For ScRu (CsCl type), I want to know at which biaxial strain in the (001) plane the volume per atom equals 15.74 Å³ to within 0.03 Å³. I run Quantum ESPRESSO 7.5 with PBEsol at a series of settings to find out. For this question I am limited to the settings -1.5, -0.75, 0, +0.75 and +1.5 %, and I cannot place runs between them.

My first calculation was at 0 %. The result is 15.86 Å³.

The value so far was too high. Since stretching a crystal usually gives it more volume, I moved to -0.75 %, on the side this points to, and obtained 15.72 Å³.

This result lies within the tolerance, and I ended the search at this point.

To reach exactly 15.74 Å³, the interpolated setting would be about -0.643 %.